In6Se5S (single layer): setting the band gap with the biaxial strain in its plane

Using MS2 in VASP 6.6.1, we look for the biaxial strain in its plane that brings the band gap of In6Se5S (single layer) to 2.046 eV, with a tolerance of 0.030 eV. The crystal structures had been relaxed beforehand with r2SCAN. The available settings are limited to -1, 0, +1 and +2 %.

The first run, at 0 %, gives 1.891 eV. The result falls short of the target, but one point alone gives no direction. A second run at +1 % yields 1.715 eV. Drawing a straight line through the last two results, we expect the target near −0.9 %. We take the closest available setting, −1 %, and get 2.066 eV. This is close enough to the target, and no further runs are needed.